Finding the biaxial strain in the (001) plane that gives PbClF (P4/nmm) a desired volume per atom

We want to find the biaxial strain in the (001) plane at which PbClF (P4/nmm) has a volume per atom of 18.88 Å³, to within 0.02 Å³, using LDA calculations in SIESTA 5.4.2. Calculations are available only at the following settings: -2.25, -1.5, -0.75 and 0 %.

The first run, at 0 %, gives 19.21 Å³.

The value so far is too high. Since stretching a crystal usually gives it more volume, the next setting to try is -0.75 %, which gives 19.10 Å³.

Drawing a straight line through the two most recent results, the target lies at roughly -2.25 %. At the nearest setting, -2.25 %, the result is 18.88 Å³.

With that, the target is met within the tolerance, and the search ends.

For reference, all of the runs discussed so far are collected in the following table in the order in which they were made.

```
strain (%)  volume per atom (Å³)
0                          19.21
-0.75                      19.10
-2.25                      18.88
```